With PBE+D3(BJ) in GPAW, 13 crystals that contain sulfur are calculated one at a time until a band gap within 0.10 eV of 1.69 eV is found. The structures used here come from an earlier relaxation carried out with PBEsol. The candidates with their known mean atomic mass are as follows.

```
candidate             mean atomic mass (u)
Mg3SeS2 (P31m)                          36
ZnCd7S8 (P3m1)                          69
Mg2SeS (R-3m)                           40
GaCu2BS4 (I-4)                          42
Zn2Cd2Hg2Se3S3 (Pm)                     91
MgZnCd2S4 (Cm)                          55
Zn3Se2S (Cmc2_1)                        64
Zn6HgPbS8 (P3m1)                        66
Cd3Hg3TeSe2S3 (P31m)                   110
Mg4Se3S (Pm)                            46
LiAlS2 (Pmmm)                           25
Zn3SeS2 (Imm2)                          57
CdHgSnS4 (I-4)                          80
```

For crystals that contain sulfur, previous results show that the band gap is mostly smaller where the mean atomic mass is higher. The next candidate is chosen with this in mind.

The first candidate is Zn2Cd2Hg2Se3S3, and its band gap comes out at 0.30 eV. This is too low, so a crystal with a lower mean atomic mass is taken next: Zn3SeS2, with 57 u. It gives 1.82 eV. A straight line through the last two results puts the target at a mean atomic mass of about 60 u. Of the remaining candidates, Zn3Se2S (64 u) comes nearest, and it gives 1.69 eV. This crystal meets the target of 1.69 eV, which concludes the search after three runs.